**Reaching a target density in ZnGeN2 (Ima2) by adjusting the pressure**

At what pressure does the density of ZnGeN2 (Ima2) come to 6.1 g/cm³, within 0.1 g/cm³? Calculations with r2SCAN in VASP 6.6.1 answer this. The available settings are limited to 0, 5, 10, 15 and 20 GPa.

The first run, at 10 GPa, gives 5.8 g/cm³.

Our current value is too low, and pressure raises the density. The search therefore moves to 15 GPa, which gives 6.1 g/cm³.

This is close enough to the target, and no further runs are needed.